The question is which of 11 crystals of three elements has a volume per atom of 10.82 Å³, within 0.50 Å³. I calculated the volume per atom for one candidate at a time, with PBE in VASP.

For all candidates, the mean atomic mass is known beforehand:

| candidate | mean atomic mass (u) |
|---|---|
| K3AlO2 (P-6m2) | 29.4 |
| Pt2SnSe3 (P-4m2) | 124.3 |
| Zr3AlN3 (R-3m) | 49.0 |
| NaBeH2 (Immm) | 8.5 |
| HfB4C (P6/mmm) | 39.0 |
| GaSnAs (P-6m2) | 87.8 |
| Tb3YPb (P6mm) | 154.6 |
| ScB2P3 (P4mm) | 26.6 |
| BeCdO2 (Pna2_1) | 38.4 |
| HfAl5N6 (P-3m1) | 33.1 |
| MgSn2N2 (P4mm) | 57.9 |

Among crystals of three elements, a higher mean atomic mass mostly goes with a larger volume per atom. That is what earlier results show. It guided my choice here. Zr3AlN3 came first. Its volume per atom is 13.15 Å³. Too high, so I picked HfB4C, whose mean atomic mass is lower at 39.0 u. Its result is 12.06 Å³. A straight line through the last two points suggests a mean atomic mass of about 27.6 u. So I took ScB2P3, at 26.6 u, the closest remaining match. That gives 12.71 Å³. With ScB2P3, the rule of thumb failed. Other factors besides mean atomic mass matter here. Because the result is too high, we move to a lower mean atomic mass and choose NaBeH2 (8.5 u). Its result is 10.94 Å³. So this is the crystal that meets 10.82 Å³.